We want to find the pressure at which HfTi2NbN4 (P2/m) has a density of 8.804 g/cm³, to within 0.020 g/cm³. The calculations are done with PW91 in SIESTA 5.4.2. In this protocol, the allowed settings are fixed to 0, 4, 8, 12 and 16 GPa. Intermediate settings cannot be run.

We begin with 0 GPa, which yields 8.345 g/cm³. Known from physics: pressure raises the density. With the current value too low, the search moves to 8 GPa and obtains 8.578 g/cm³. A straight line through the two latest points gives about 15.8 GPa. We run the nearest available setting, 16 GPa, and get 8.791 g/cm³. The target is reached within the tolerance after three runs, and the search is complete.